**Sr2HfO4 (I4/mmm): finding the biaxial strain in the (100) plane that gives a chosen in-plane stress**

I looked for the biaxial strain in the (100) plane at which Sr2HfO4 (I4/mmm) has an in-plane stress of -2.18 GPa, allowing 0.50 GPa either way, and used MACE-MPA-0 in MACE 0.3.16 for every run. Runs can be done at -1.6, -0.8, +0.8 and +1.6 % and at no other setting.

I started at +0.8 %, which gave 2.16 GPa. The current value is too high. More stretching needs more tensile stress, so I chose -1.6 % as the next setting. It gave -4.86 GPa. Following a straight line through the last two runs leads to about -0.68 %. The nearest available setting, -0.8 %, gave -2.33 GPa. Since this lies within the tolerance, no further runs were needed. The search took three runs in total.